Goal: find, among 15 crystals of space group I-4m2, a crystal whose band gap is 3.134 eV give or take 0.100 eV. Method: LDA, code: Quantum ESPRESSO, one crystal per run. The table below lists the mean nearest-neighbour distance of each candidate, taken from earlier calculations.

```
candidate  mean nearest-neighbour distance (Å)
Zr2SiGeO8                                 1.75
HfGeO4                                    1.91
Ga3AsP2                                   2.35
B3AsP2                                    1.97
Al2InAs3                                  2.47
ZrTiS4                                    2.41
Al2InSb3                                  2.67
Sc2SeS2                                   2.48
TaNbB2O8                                  1.55
TiNiRuSi2                                 2.38
Al3AsP2                                   2.37
In3AsP2                                   2.54
Hg3Te2Se                                  2.72
TiTaPN                                    2.13
Sc3Ga5N8                                  1.97
```

A useful guide for crystals of space group I-4m2: in earlier results, a larger mean nearest-neighbour distance mostly came with a smaller band gap. We choose candidates with this in mind.

1. The first candidate is Sc3Ga5N8. Its band gap comes out as 2.270 eV.
2. That is too low, so next we take a crystal with a smaller mean nearest-neighbour distance: Zr2SiGeO8, whose mean nearest-neighbour distance is 1.75 Å. It gives 4.769 eV.
3. From the two latest results, a straight line gives a mean nearest-neighbour distance of roughly 1.89 Å. Among those left, HfGeO4 is nearest with 1.91 Å, and its result is 3.211 eV.

That is within the tolerance, so this is the crystal we were looking for.